We look for the pressure at which Hf (hcp) has a density of 17.81 g/cm³, within 0.40 g/cm³. The runs use PBE in the unnamed code. Only the following settings are available for calculation: -2, -1, 0, 3, 7, 15, 30, 50, 75 and 100 GPa.

First run: 0 GPa, result 13.15 g/cm³.
The value so far is too low. Since pressure raises the density, the next run uses 15 GPa. It gives 14.76 g/cm³.
A straight line through the last two runs reaches the target at about 43.4 GPa. The nearest available setting is 50 GPa, which gives 17.55 g/cm³.
The deviation from the target 17.81 g/cm³ is within the tolerance. The search ends here.